Which of these 10 crystals that contain vanadium has a mean nearest-neighbour distance of 1.98 Å, to within 0.03 Å? To find out, we calculate the mean nearest-neighbour distance for one candidate at a time, using LDA in VASP. Before we start, it helps to look at the known mean atomic mass of each candidate, listed below.

```
candidate   structure  mean atomic mass (u)
TiVPb2O6       P4/mmm                  60.9
V3Ge       Cu3Au type                  56.4
VO2          P4_2/mnm                  27.6
ZrVGe2         P4/mmm                  71.9
La2ScV           Pmm2                  93.4
VWO5             Amm2                  45.0
VAlO4            Cmcm                  23.7
VMoC            I-4m2                  53.0
HfV2WS8          P2/m                  60.1
Ta2VN3            R32                  75.8
```

When we choose among the candidates, a pattern from earlier results helps. In crystals that contain vanadium, those with a higher mean atomic mass mostly also have a larger mean nearest-neighbour distance.

The first candidate is TiVPb2O6. Its mean nearest-neighbour distance comes out as 2.08 Å. To bring the value down, a crystal with a lower mean atomic mass is needed. VMoC, with a mean atomic mass of 53.0 u, gives 1.99 Å. Because this result is within the tolerance, this crystal is the one we were looking for.